At which share of S replaced by N does LaSO (Cmce) reach a lattice parameter b of 5.918 Å, within 0.004 Å? We answer this with PET-OMat-S calculations in UPET. The available settings are 0, 8.33, 12.5 and 25 %, and runs are limited to these.

A first run at 12.5 % returns 5.911 Å. Too low so far. To find the right direction, a second run at 25 % is made, giving 5.876 Å. From a straight line through the two latest results, the target should lie near 10.0 %. The closest setting, 8.33 %, gives 5.921 Å. This lies within the tolerance of the target, so the search ends after three runs.